Search for the biaxial strain in the (11-20) plane that brings the mean nearest-neighbour distance of ZnCdTeSe (P3m1) to 2.581 Å, within 0.002 Å, using Stillinger-Weber calculations in LAMMPS. The available settings are -1, 0, +1 and +2 %. No runs are possible between or beyond them.

First run at 0 %: 2.574 Å. The result is too low, and stretching a crystal usually moves its atoms apart. Moved to +2 % accordingly, which gives 2.591 Å.

The last two runs, joined by a straight line, meet the target at roughly +0.8 %. Using +1 %, the nearest available, gives 2.582 Å. This is close enough to 2.581 Å, so the search ends here, after three runs.